At which biaxial strain in the (10-10) plane does the volume per atom of LaScAl2O6 (P-3m1) reach 12.11 Å³, within 0.01 Å³? I answer this question with PBE calculations in the unnamed plane-wave code. I can only run the calculation at the following settings: -0.5, 0, +0.5 and +1 %.

The first run, at +0.5 %, gives 12.16 Å³.

My result is too high at this point. Since stretching a crystal usually gives it more volume, the next setting should be 0 %. It gives 12.11 Å³.

This is within the tolerance, so the search ends here.